# Picking a candidate from films with (110) faces by ionisation energy

We are looking among 11 films with (110) faces for one with an ionisation energy of 5.685 eV, give or take 0.060 eV. Candidates are calculated one by one with PBEsol in PySCF. All structures used here come from an earlier relaxation with PBE. From earlier calculations, the candidates have the following values of band gap:

| candidate | crystal structure | film | band gap (eV) |
|---|---|---|---|
| TiSnS4(110) | Imma | 10.2 Å | 0.8 |
| InSb(110) | zinc blende | 7.0 Å | 0.2 |
| CdS(110) | zinc blende | 8.4 Å | 1.6 |
| AlAs(110) | – | 10 Å, As at the surface | 0.7 |
| AlCuTe2(110) | I-42d | 8.6 Å | 0.9 |
| Al5Sb2As3(110) | – | 10 Å, Sb at the surface | 0.2 |
| CdSe(110) | zinc blende | 4.4 Å | 2.0 |
| Al3SbAs2(110) | – | 12 Å, Sb at the surface | 0.5 |
| AlP(110) | zinc blende | 13.6 Å | 1.0 |
| BP(110) | zinc blende | 9.6 Å | 0.4 |
| BaTe(110) | rock salt | 7.5 Å | 0.6 |

Among films with (110) faces, those with a larger band gap mostly have a higher ionisation energy as well, judging by earlier results. That shapes which candidate we try.

First up is BaTe(110), with an ionisation energy of 3.059 eV. That is too low, so we move to a crystal with a larger band gap: CdSe(110), at 2.0 eV. It gives 5.779 eV. Above target, so on to CdS(110), where the band gap is smaller (1.6 eV). It gives 6.062 eV. Against the rule of thumb, CdS(110) ends up further from the target. Band gap is only part of the picture, so the search goes on. Since the value is too high, we try AlCuTe2(110), which has a smaller band gap of 0.9 eV. Result: 5.020 eV. The result is below target, so a larger band gap is called for. AlP(110) has 1.0 eV and comes out at 5.727 eV. This is the crystal we were looking for, so the search stops after five runs.